Exercise: which of 10 crystals of 5 elements has an effective hole mass of 0.20 mₑ, within 0.02 mₑ? The effective hole mass is calculated with LDA in CP2K, one candidate at a time.

Start from minimum direct gap, known for each candidate from earlier calculations.

```
candidate     structure  minimum direct gap (eV)
MgAlGa3CdS8         R3m                     1.47
YAl2Ga2InSb6         Cm                     0.36
AlGaIn2AsP3        Amm2                     0.68
ScAlGaInN4           Cm                     1.98
ScInSiGeO7           P1                     3.35
AlGaIn4Se3S3         Cm                     1.39
MgAlGa3CdSe8        R3m                     0.55
Mg2ZnCdSeS3          Cm                     1.82
AlGaIn3As3P2         Cm                     0.38
ZnCuAgGeS4          I-4                     0.35
```

Guide: in earlier results for crystals of 5 elements, the effective hole mass is mostly larger where the minimum direct gap is larger.

Calculating AlGaIn4Se3S3 first yields an effective hole mass of 0.38 mₑ.

The result is above the target, so we move to a smaller minimum direct gap and take MgAlGa3CdSe8, at 0.55 eV. Result: 0.62 mₑ.

With MgAlGa3CdSe8, the result departs from the target despite the rule of thumb. Minimum direct gap is therefore not everything, and we proceed. Since the value is too high, ZnCuAgGeS4 follows, its minimum direct gap being smaller at 0.35 eV. It yields 0.21 mₑ.

This is the crystal sought, found after three runs.